At what share of Hg replaced by Cd is the formation energy of ZnHgS2 (Cm) equal to -0.685 eV/atom, within 0.020 eV/atom? We answer with r2SCAN runs in VASP. We may compute the crystal at 0, 33.3, 66.7 and 100 % and at no other setting.

At 0 %, the first run gives -0.578 eV/atom. Result of the first run: too high, at the end of the range. Hence the search continues on the one remaining side, with 33.3 %, which gives -0.680 eV/atom. So the setting sought is 33.3 %, where the value is -0.680 eV/atom. It took two runs to reach -0.685 eV/atom.